Finding the pressure at which Sr2TiSnO6 (Pmm2) reaches a target band gap

We sought the pressure at which the band gap of Sr2TiSnO6 (Pmm2) reaches 2.24 eV, within 0.01 eV, using PBEsol calculations in the unnamed code. Only the settings 0, 2.5, 5 and 7.5 GPa are accessible in the present set of runs.

We started at 0 GPa, which gives 2.31 eV.

5 GPa was tried next, because the first run, made at the end of the range of settings, gave a value that was too high and left candidates on one side only. It gave 2.19 eV.

Linear estimation from the last two results places the target near 2.9 GPa, so we ran 2.5 GPa, which yields 2.24 eV.

No further settings were tried, as this value falls within the tolerance. The search thus required three runs.